Here the question is which of 11 films with (110) faces reaches an ionisation energy of 7.931 eV within 0.200 eV, answered by calculating one candidate at a time with PBE in SIESTA. Prior to computing the properties, each structure was relaxed with PBEsol.

Earlier calculations provide the band gap of each candidate, as given in the table below.

```json
[
  {"candidate": "GeSn(110)", "crystal structure": "zinc blende", "film": "6.5 Å, H-capped", "band gap (eV)": 1.123},
  {"candidate": "SrTe(110)", "crystal structure": "rock salt", "film": "14.0 Å", "band gap (eV)": 1.818},
  {"candidate": "Sc3AlInN5(110)", "crystal structure": "I4mm", "film": "4.5 Å", "band gap (eV)": 0.736},
  {"candidate": "GeO2(110)", "crystal structure": "C222_1", "film": "4.4 Å", "band gap (eV)": 3.471},
  {"candidate": "ScGa2N3(110)", "crystal structure": "–", "film": "10 Å, Sc at the surface", "band gap (eV)": 1.434},
  {"candidate": "SiGeO4(110)", "crystal structure": "I4_1md", "film": "6.5 Å", "band gap (eV)": 2.865},
  {"candidate": "AlGa2N3(110)", "crystal structure": "–", "film": "10 Å, Al at the surface", "band gap (eV)": 1.852},
  {"candidate": "TiO2(110)", "crystal structure": "C2/m", "film": "10.7 Å", "band gap (eV)": 2.784},
  {"candidate": "SiO2(110)", "crystal structure": "rutile", "film": "11.9 Å", "band gap (eV)": 3.913},
  {"candidate": "YSc2N3(110)", "crystal structure": "I4/mmm", "film": "4.6 Å", "band gap (eV)": 0.328},
  {"candidate": "AlSb(110)", "crystal structure": "zinc blende", "film": "19.6 Å", "band gap (eV)": 0.627}
]
```

Since, for films with (110) faces, a larger band gap has mostly been found together with a higher ionisation energy, this trend served as a guide for the choice.

To begin, AlSb(110) is taken, giving an ionisation energy of 4.648 eV. Below target. Next is TiO2(110), chosen for its larger band gap (2.784 eV), with the result 7.196 eV. The linear estimate based on the last two results is a band gap of about 3.406 eV. Of the candidates not yet calculated, GeO2(110) (3.471 eV) lies nearest and yields 8.110 eV. The search stops with GeO2(110), which gives 8.110 eV and so meets the target.